NiSi (Pmmn): adjusting thickness of a film with (100) faces to reach a set mean nearest-neighbour distance

Goal: a mean nearest-neighbour distance of 2.304 Å (within 0.001 Å) for NiSi (Pmmn), reached by changing the thickness of a film with (100) faces. Calculations were done with PBEsol in GPAW. Runs were only possible at 5.9, 7.4, 8.9 and 10.4 Å.

We started at 7.4 Å, which gave 2.300 Å.
The value fell short of the target. To find the direction, we added a run at 8.9 Å and obtained 2.304 Å.
The search ended at 8.9 Å, where the value of 2.304 Å met the target.